The aim is to find which of 9 crystals that contain carbon has a volume per atom of 15.718 Å³ within 0.200 Å³. Calculations with HISS in the unnamed code treat the candidates one after the other.

The following table gives the known mean atomic mass of each candidate.

| candidate | mean atomic mass (u) |
|---|---|
| Ti4C3N (Pm-3m) | 30.19 |
| ScIn3C3 (P6_3/mmc) | 60.78 |
| LuIn3C3 (P6_3/mmc) | 79.35 |
| ZrSiC2 (P-4m2) | 35.83 |
| Hf4C3N (Pm-3m) | 95.50 |
| Mg2C3 (C2/m) | 16.93 |
| TiSiC2 (P-4m2) | 24.99 |
| HfSiC2 (P-4m2) | 57.65 |
| YIn3C3 (P6_3/mmc) | 67.06 |

For crystals that contain carbon, a higher mean atomic mass mostly goes with a larger volume per atom in earlier results. We use this trend to choose the next candidate.

The first candidate is ZrSiC2, whose volume per atom comes out at 13.102 Å³.

This is too low, so we turn to a crystal with a higher mean atomic mass: YIn3C3, with a mean atomic mass of 67.06 u, gives 15.904 Å³.

The crystal thus meets the target of 15.718 Å³, and no further candidate is needed.